# A screen of single layers for a chosen effective electron mass

The task is to find, among 8 single layers, a crystal with an effective electron mass of 0.76 mₑ within 0.02 mₑ. We calculate one candidate after another with GLLB-SC, using GPAW 26.7.0. The calculations use crystal structures that we relax beforehand with PBEsol. From earlier calculations, I already know the band gap of every candidate:

| candidate | band gap (eV) |
|---|---|
| GaSbSe2S | 1.159 |
| Hf2SnS6 | 2.152 |
| BiSb3Te6 | 1.396 |
| BiSb3S6 | 1.496 |
| AsCl3 | 4.674 |
| ScBCO | 1.653 |
| In2Sb2Te2SeS3 | 1.751 |
| BiSb3Se6 | 1.217 |

Among single layers, a larger band gap mostly goes with a larger effective electron mass, according to earlier results. This guides which candidate I pick next.

The search opens with GaSbSe2S, which gives 0.37 mₑ. This is below the target, so we pick a crystal with a larger band gap next: Hf2SnS6, with a band gap of 2.152 eV. It gives 0.45 mₑ. Since the last value is too low, the next candidate is AsCl3, with a larger band gap of 4.674 eV. We obtain 0.77 mₑ. That is close enough to 0.76 mₑ, and the search ends with this crystal.